## Matching a set density among crystals of space group P-6m2 that contain boron

Using PBE in VASP 6.6.1, candidates from 12 crystals of space group P-6m2 that contain boron are calculated in turn to find a density of 4.76 g/cm³, within 0.10 g/cm³.

Known mean atomic mass of each candidate:

```
candidate  mean atomic mass (u)
SiBN                       17.6
TaAl5B                     46.7
AlIn2B2As                  58.9
ZrTi2B3                    36.6
HfSi2B2                    51.3
Si7B                       25.9
NaLiB2                     12.9
BeB                         9.9
Ca2PbB                     74.5
HfB2                       66.7
Ba3B2                      86.7
Al3BP2                     25.6
```

Guide for the choice: in earlier results for crystals of space group P-6m2 that contain boron, mean atomic mass and density mostly rise together, a higher mean atomic mass with a higher density.

Starting with SiBN: 2.82 g/cm³. That is below the target, so the next candidate should have a higher mean atomic mass: HfSi2B2, whose mean atomic mass is 51.3 u. It gives 5.66 g/cm³. A straight line through the last two results puts the target at a mean atomic mass of about 40.6 u. Of those left, ZrTi2B3 comes nearest (36.6 u) and gives 4.73 g/cm³. Found after three runs: this crystal is within the tolerance of the target value.